Using PET-MAD-S 1.6 in UPET 0.3.1, we look for the strain along [010] under uniaxial stress at which Ta2NbSi6 (C222) reaches a volume per atom of 14.56 Å³, allowing a deviation of 0.02 Å³. The calculations can only be run at the following settings: -1.2, 0, +1.2 and +2.4 %.

At 0 %, the starting point, the result is 14.32 Å³. Our current result is too low. We know from physics that stretching a crystal usually gives it more volume. This points to +1.2 % as the next setting, and the calculation gives 14.44 Å³.

The linear estimate from the last two runs is about +2.4 %. The nearest available setting is +2.4 %, and there the value is 14.56 Å³. This agrees with the target within the tolerance, which concludes the search.